The aim was a uniaxial stress of -2.8 GPa for Hf3Ti2N5 (R-3m), with a tolerance of 0.5 GPa, reached by varying the strain along [0001] under uniaxial stress. All runs were done in UPET at the PET-OMAD-S level. Runs were available for -2, -1, +1 and +2 %, and only for these.

A first run was made at +1 %. It gave 2.5 GPa. It is known that more stretching needs more tensile stress. With the value too high, -1 % was chosen next and gave -2.6 GPa. With this the target of -2.8 GPa was met within the tolerance, and the search stopped.